The aim is to find the share of Ga replaced by Al for which GaN (zinc blende) has a mean nearest-neighbour distance of 1.9078 Å, to within 0.0006 Å. Calculations with r2SCAN, carried out in the unnamed code, serve this purpose. Only the settings 0, 37.5, 50, 75 and 100 % are accessible to calculation.

The search begins at 0 %, where the result is 1.9476 Å.

At the limit of the range the value obtained was higher than required. The search therefore moves inward to 37.5 %, for which the calculation gives 1.9076 Å. This agrees with the target within the tolerance, so no further calculation is required.